The aim was to find which of 11 crystals of space group I4_1/amd has a basal-plane product of resistivity and mean free path of 22.76 ×10⁻¹⁶ Ω m², within 0.50 ×10⁻¹⁶ Ω m². Candidates were calculated one after another using PBEsol in Quantum ESPRESSO 7.5. Earlier calculations provide the volume per atom for every candidate. These values are given in the following table.

| candidate | volume per atom (Å³) |
|---|---|
| Sn | 26.8 |
| PtRh | 14.3 |
| TaB2 | 9.0 |
| AgPt | 15.7 |
| Sc2O | 15.1 |
| Sc2N | 15.5 |
| NbB2 | 9.1 |
| CuPt | 13.3 |
| MoB2 | 8.6 |
| AlPt | 14.4 |
| Sc2C | 16.8 |

Earlier results for crystals of space group I4_1/amd show that those with a larger volume per atom mostly have a larger basal-plane product of resistivity and mean free path. This trend guides the choice of candidates.

For the first candidate, PtRh, the basal-plane product of resistivity and mean free path came out as 3.63 ×10⁻¹⁶ Ω m². Since the value was below the target, we chose a crystal with a larger volume per atom. The choice was Sc2C, at 16.8 Å³, which gave 22.72 ×10⁻¹⁶ Ω m². It is therefore the crystal that was looked for. The search required two runs.